**Target mean nearest-neighbour distance of TiSn3Se8 (P-3m1) and the corresponding strain along [1-100] under uniaxial stress**

A mean nearest-neighbour distance of 2.6740 Å, within 0.0010 Å, was sought for TiSn3Se8 (P-3m1) by varying the strain along [1-100] under uniaxial stress. All runs were performed with PBE+D3(BJ) in VASP. The settings available for the runs are limited to -2, -1, 0, +1 and +2 %.

A first run was made at 0 % and gave 2.6844 Å. Because stretching a crystal usually moves its atoms apart, a value that is too high indicates on which side the next setting should lie. Accordingly, -2 % was tried, with a result of 2.6647 Å.

A linear estimate from the last two runs places the target near -1.1 %. The run was made at -1 %, the closest setting available, and gave 2.6743 Å. With this, the target was reached to within the tolerance after three runs in total.